The target is a work function of 4.50 eV, within 0.02 eV. There are 10 films that contain germanium to choose from. Each is calculated in turn with PBEsol in GPAW.

Earlier calculations give the mean nearest-neighbour distance of each candidate. The table lists these values.

\begin{tabular}{lrrr}
\hline
candidate & crystal structure & film & mean nearest-neighbour distance (Å) \\
\hline
SiGeSn2(010) & Cm & 5.5 Å & 2.714 \\
NbReGe4(100) & C2/m & 16.5 Å & 2.645 \\
TiVGe4(110) & F222 & 6.4 Å & 2.499 \\
SiGePbC(11-20) & P3m1 & 5.7 Å & 2.073 \\
PtIrGe2(100) & Pmn2\_1 & 7.4 Å & 2.436 \\
Ni2SiGe(110) & Pmm2 & 9.0 Å & 2.322 \\
YAuGe(11-20) & P6\_3mc & 6.6 Å & 2.753 \\
FeGe2(101) & I4/mcm & 9.4 Å & 2.432 \\
SiGeC(010) & Imm2 & 6.8 Å & 2.003 \\
Si3GeSn6As2(010) & – & 8 Å, As at the surface & 2.590 \\
\hline
\end{tabular}

We choose candidates using a trend in earlier results for films that contain germanium. In these, the work function is mostly smaller when the mean nearest-neighbour distance is larger.

SiGeC(010) is the first candidate. It gives 4.72 eV. The result is above the target. The next choice is Ni2SiGe(110), with a larger mean nearest-neighbour distance of 2.322 Å. It gives 4.76 eV. The result for Ni2SiGe(110) moved away from the target, against the rule of thumb. So the mean nearest-neighbour distance is not all that counts. The search goes on. Since the value is too high, we move to a larger mean nearest-neighbour distance. The candidate is Si3GeSn6As2(010) (2.590 Å), which gives 4.36 eV. By a linear estimate, the target needs a mean nearest-neighbour distance of about 2.496 Å. Among the remaining crystals, TiVGe4(110) is closest at 2.499 Å. Its result is 4.43 eV. A linear estimate from the last two results gives a mean nearest-neighbour distance of about 2.408 Å. The closest remaining candidate is FeGe2(101), at 2.432 Å. It gives 4.51 eV. The value fits the target within the tolerance. The search ends after five runs.